**Effective electron mass of AlBN2 (P-3m1) versus pressure: search for a target value**

The aim is to find the pressure at which the effective electron mass of AlBN2 (P-3m1) reaches 0.568 mₑ, within 0.020 mₑ. Calculations with PBE+D3(BJ) in VASP are used. Calculations are available only at 0, 1.5, 3, 4.5 and 6 GPa.

A first run at 0 GPa gives 0.854 mₑ. With the value of the first run too high at the extreme setting, the search can proceed in one direction only. It continues with 1.5 GPa, giving 0.727 mₑ.

Fitting a straight line to the last two runs puts the target near 3.4 GPa. At 3 GPa, the nearest available setting, the result is 0.636 mₑ. By linear estimate from the last two runs, the target lies at about 4.1 GPa. The run at 4.5 GPa, the nearest setting available, gives 0.575 mₑ. The result is within tolerance, which ends the search after four runs.